## Crystals that contain tellurium with a desired formation energy

Among 10 crystals that contain tellurium, we seek one with a formation energy of −0.448 eV/atom ± 0.020 eV/atom, computing candidates in turn with PBE+D3(BJ) using GPAW.

For guidance, the mean atomic mass of each candidate is listed:

| candidate | structure | mean atomic mass (u) |
|---|---|---|
| InSbTeSe2 | R3m | 104.42 |
| ZrSn4TeSe9 | P3m1 | 93.63 |
| NbPtTe2Se2 | Pm | 116.85 |
| BiSb3Te6 | Pm | 133.99 |
| Zr2TiSnTe8 | P2/m | 114.15 |
| Ga2In2TeS3 | Cm | 74.11 |
| GaIn3TeSeS2 | P3m1 | 85.61 |
| Al8Te2Se5S | P3m1 | 56.12 |
| GaCuSb2Te5 | P3m1 | 112.75 |
| ZrMo3Te5Se3 | Pm | 104.50 |

Earlier results for crystals that contain tellurium show that a higher mean atomic mass mostly goes with a higher formation energy, which guides the choice.

1. For Al8Te2Se5S, the first candidate, the formation energy is −0.561 eV/atom.
2. The value is too low. GaIn3TeSeS2, with a higher mean atomic mass (85.61 u), gives −0.495 eV/atom.
3. Joining the last two results by a straight line gives a mean atomic mass of about 106.61 u for the target. ZrMo3Te5Se3, with 104.50 u, is nearest and gives −0.452 eV/atom.

The search stops here: this is the crystal sought.